Calculations with LDA in SIESTA are used to find the biaxial strain in the (110) plane at which LiInO (P4/mmm) has a volume per atom of 12.716 Å³, to within 0.020 Å³. The choice is limited to -1.6, -0.8, 0, +0.8 and +1.6 %, because runs were possible only at these settings.

The search begins at +1.6 %, and the result there is 13.019 Å³. Up to this point the value was too high. It is known that stretching a crystal usually gives it more volume, so the search moved to 0 % and obtained 12.808 Å³. From a straight line through the last two runs, the target should be reached near −0.70 %. The run at −0.8 %, the nearest available setting, gives 12.705 Å³. This is within the tolerance, so the search ended after three runs.